One at a time, 10 crystals that contain tungsten are calculated with PET-MAD-S 1.6 in UPET until one has a bulk modulus of 324.1 GPa, within 7.0 GPa.

The table lists the volume per atom for each candidate, taken from earlier calculations.

| candidate | structure | volume per atom (Å³) |
|---|---|---|
| Ta2WN3 | P-62m | 11.206 |
| Ti2WMoO8 | Cm | 12.207 |
| VWN | Cm | 11.218 |
| NbW3CN3 | P3m1 | 10.469 |
| LiInW2O6 | Fm-3m | 12.100 |
| NbW2Ge6 | C222 | 15.309 |
| WMoN2 | Pnnm | 9.981 |
| TiAl6W | C2/m | 15.141 |
| NbWC | R3m | 13.178 |
| AlW6SiC4 | P-6m2 | 12.120 |

Among crystals that contain tungsten, a larger volume per atom has mostly gone with a lower bulk modulus in earlier results. The search uses this as a guide, within crystals that contain tungsten.

1. First candidate: VWN. It gives 287.5 GPa.
2. Since the value is too low, WMoN2 is chosen for its smaller volume per atom of 9.981 Å³. Its result is 327.0 GPa.

This is the crystal that was looked for, so the search ends here.